Picking one of the crystals that contain beryllium by its effective hole mass

Which of these 9 crystals that contain beryllium has an effective hole mass of 3.088 mₑ, within 0.090 mₑ? To answer that, the candidates were calculated one at a time with PBE+D3(BJ) in GPAW 26.7.0.

Here is the band gap of each candidate, taken from earlier calculations:

```
candidate         band gap (eV)
ZnBeTeSe (P3m1)             1.4
ZnBeS2 (P3m1)               3.1
BeCd2SeS2 (P3m1)            1.0
Be2PI (P3m1)                1.5
Li2Be2SeC (P4mm)            1.2
Be2AsI (P3m1)               1.2
BeCl2 (Ibam)                6.5
BeBr2 (Ibam)                5.3
Li2Be2CS (P4mm)             1.5
```

For crystals that contain beryllium, earlier results suggest a trend: the band gap and the effective hole mass tend to rise together, so those with a larger band gap mostly have a larger effective hole mass. This guides which one to pick.

The search begins with Li2Be2CS. Its effective hole mass is 0.779 mₑ. Too low, so the next choice is a crystal whose band gap is larger. That is BeCl2, at 6.5 eV, and it comes out at 3.046 mₑ. This is close enough to the target of 3.088 mₑ, so the search ends here, after two runs.